To find a crystal with a lattice parameter a of 4.1044 Å (tolerance 0.0400 Å) among 8 crystals of space group Pmm2 that contain oxygen, we calculated candidates individually with PBEsol in the unnamed code.

Each candidate's mean atomic mass, known in advance, appears in the table below.

| candidate | mean atomic mass (u) |
|---|---|
| Sr2ZrSnO6 | 48.12 |
| BaTi2PbO6 | 53.63 |
| ZrSnPb2O6 | 72.03 |
| BaSrTi2O6 | 41.67 |
| Zr4Ti3SnO16 | 36.80 |
| Zr4TiSn3O16 | 42.70 |
| BaCaTi2O6 | 36.91 |
| Ca2ZrSnO6 | 38.61 |

The choice of the next candidate was based on earlier results for crystals of space group Pmm2 that contain oxygen, in which a higher mean atomic mass mostly accompanies a larger lattice parameter a.

We began with BaCaTi2O6, whose lattice parameter a comes out as 3.8788 Å. Being too low, the value calls for a higher mean atomic mass. For Zr4TiSn3O16, with 42.70 u, the result is 3.1947 Å. The result for Zr4TiSn3O16 moved away from the target, contrary to the rule of thumb, so the mean atomic mass is evidently not the only factor. The search continues. With the value below the target, we turned to ZrSnPb2O6, whose mean atomic mass is higher at 72.03 u, giving 4.1234 Å. Since its value matches the target of 4.1044 Å within the tolerance, this crystal is the one that was looked for.